### Which of the crystals of space group Fm-3m has the bulk modulus we want

You wanted to know which of the 13 crystals of space group Fm-3m has a bulk modulus of 36 GPa, within 6 GPa. Since the bulk modulus has to be calculated for one candidate at a time, I ran them one after another with PBEsol in VASP.

Each candidate's volume per atom was already available from earlier calculations, and the table below lists them.

| candidate | volume per atom (Å³) |
|---|---|
| In3Sb | 26.1 |
| Sc6In2CN | 17.8 |
| Sr2NiMoO6 | 11.9 |
| Rb2KScF6 | 18.3 |
| Ca6SiGeO2 | 20.4 |
| K2TaBiO6 | 13.6 |
| Cs2GeCl6 | 29.5 |
| La6AlInN2 | 25.7 |
| Rb2TiCl6 | 26.8 |
| HfTiPb2O6 | 12.9 |
| Cs2VPbCl6 | 29.1 |
| Ba2BiPO6 | 13.4 |
| K2PtCl6 | 25.4 |

Since earlier results for crystals of space group Fm-3m show that a larger volume per atom mostly comes with a lower bulk modulus, I let this guide the choice.

To begin with I took Sc6In2CN, which gave 110 GPa. To bring the value down, the next candidate needed a larger volume per atom, so I took La6AlInN2 (25.7 Å³), which gave 72 GPa. That is too high, so next I took a crystal with a larger volume per atom: Cs2GeCl6, whose volume per atom is 29.5 Å³. It gave 12 GPa. The last two results, joined by a straight line, point to a volume per atom of about 28.0 Å³. Among the remaining crystals Cs2VPbCl6 is closest, with 29.1 Å³, and it gave 33 GPa. This is therefore the crystal the search was meant to find, reached after four runs.